Among 13 crystals of space group I2_12_12_1, we look for a band gap of 2.6 eV within 0.1 eV, computing each candidate with HSE06 in the unnamed code.

We take the volume per atom of each candidate from earlier calculations and collect it in the table below.

```
candidate,volume per atom (Å³)
MgSiSbAs,26.550
PNO,12.664
LiInSeS,24.484
Zn2CdSe3,22.384
ZnCd2Se3,23.971
AsNO,15.060
AlAgSeS,23.025
Zn2HgSe3,22.521
Zn2HgTe3,27.812
CdGeAsP,23.862
Zn2HgS3,19.571
LiGaSeS,21.634
SbNO,20.547
```

Among crystals of space group I2_12_12_1, a larger volume per atom has mostly gone together with a smaller band gap in earlier results, and the search makes use of this.

For CdGeAsP, the first candidate, we obtain a band gap of 1.1 eV. The result lies below the target. We move to a smaller volume per atom and choose SbNO (20.547 Å³), which yields 2.6 eV. This crystal is the one the search looks for, and the search ends after two runs.